### Which of the crystals that contain aluminium has the wanted mean nearest-neighbour distance

There are 13 crystals that contain aluminium to choose from. We want one with a mean nearest-neighbour distance of 2.86 Å, give or take 0.03 Å. We calculate one candidate at a time with r2SCAN in VASP 6.6.1. For each candidate, the mean atomic mass is known in advance. The values are listed here.

| candidate | structure | mean atomic mass (u) |
|---|---|---|
| Al10CuW | R-3 | 43.10 |
| AlInAs2 | I-42d | 72.91 |
| SrAl2Bi2 | P6_3/mmc | 111.91 |
| Al4P3N | Pm-3m | 26.86 |
| Al3SbAsN | P3m1 | 48.61 |
| YSc2Al2N5 | C2/m | 30.28 |
| RbAlC2O6 | R-3 | 23.25 |
| AlGa2Cd3As3Se3 | Cm | 80.44 |
| Nb6AlSb | Pm-3 | 88.27 |
| Al2In2Sb3As | Pm | 90.48 |
| Al5AsP4 | Cm | 33.37 |
| YScAl4N6 | Pm | 27.15 |
| AlCuRuW | Pmmm | 93.86 |

I used a trend from earlier results for crystals that contain aluminium. In these, a higher mean atomic mass mostly comes with a larger mean nearest-neighbour distance. The first candidate is AlGa2Cd3As3Se3. Its mean nearest-neighbour distance comes out as 2.50 Å. Since the result is too low, we look for a higher mean atomic mass. SrAl2Bi2 has 111.91 u. Its result is 2.84 Å. This is within the tolerance of the target. So this is the crystal we were looking for.